## Tuning the lattice parameter a of NbO2 (rutile) by pressure

At which pressure does the lattice parameter a of NbO2 (rutile) come to 5.000 Å, within 0.002 Å? Calculations with PBE in VASP 6.6.1 are used to answer this. The available settings are limited to 0, 2, 4, 6 and 8 GPa.

The initial run is at 6 GPa. It gives 4.964 Å. The next run uses 2 GPa and gives 4.988 Å. It was chosen because the value so far is too low and pressure usually shortens the lattice parameters. A linear estimate based on the last two runs gives roughly 0.0 GPa. The next run uses 0 GPa, nearest to that, and yields 5.001 Å. The value falls inside the tolerance, which ends the search.